Which of 10 films with (100) faces has a work function of 3.2 eV, within 0.1 eV? The work function is calculated for one candidate at a time with PBE in VASP. Earlier calculations provide the mean nearest-neighbour distance for every candidate, as given in the following table.

```
candidate     crystal structure    film  mean nearest-neighbour distance (Å)
WP2(100)                   C2/m   3.7 Å                               2.4381
NbMo(100)                  Cmmm  12.9 Å                               2.7194
PtSi(100)                  Pnma   5.7 Å                               2.3865
W2MoSi6(100)               C2/m  15.7 Å                               2.5788
CrTeC(100)               Pmn2_1   6.8 Å                               1.9929
PdP2(100)                  C2/c   8.8 Å                               2.2481
Al5Ni(100)                 Cmmm   7.8 Å                               2.6117
Ni2SiGe(100)               P2_1  14.0 Å                               2.3601
SrSi(100)                  Cmcm   9.6 Å                               2.8434
Cu2AgSn(100)               Ama2   6.7 Å                               2.6850
```

The selection is guided by a trend seen in earlier results for films with (100) faces: those with a larger mean nearest-neighbour distance tend to have a smaller work function. The first candidate is WP2(100), with a work function of 4.7 eV. Since the value exceeds the target, the next candidate has a larger mean nearest-neighbour distance. This is SrSi(100) (2.8434 Å), which yields 3.2 eV. This is the crystal that was sought, and the search ends here.